**Finding the biaxial strain in the (11-20) plane that gives ZnS (P6_3mc) a target density**

The task is to find the biaxial strain in the (11-20) plane that gives ZnS (P6_3mc) a density of 4.17 g/cm³, to within 0.01 g/cm³. The runs use HSE06 in VASP. Calculations are available only at the following settings: -2.4, -1.2, 0, +1.2 and +2.4 %.

At 0 %, the result is 4.06 g/cm³. So far the result is too low. It is known that stretching a crystal usually lowers its density. The search therefore continues with -1.2 % and obtains 4.12 g/cm³. From the last two runs, a linear estimate gives about -2.2 %. The closest available setting, -2.4 %, yields 4.17 g/cm³. This lies within the tolerance of the target, so the search ends after three runs.